Locating the share of In replaced by Al at which YSc4In3N8 (Pm) attains a given density

The share of In replaced by Al at which the density of YSc4In3N8 (Pm) attains 5.0 g/cm³, within 0.1 g/cm³, was located by means of PBE calculations in CP2K. Runs are available at 0, 33.3, 66.7 and 100 % and at no other settings.

At 33.3 %, the initial run gave a value of 5.5 g/cm³. The result lies above the target. To establish the trend, a second point was calculated at 100 %, giving 4.4 g/cm³. From a linear estimate through the last two runs, the target should be reached at roughly 64 %. At 66.7 %, the closest accessible setting, the value was 5.0 g/cm³. With this value inside the tolerance, the search was concluded.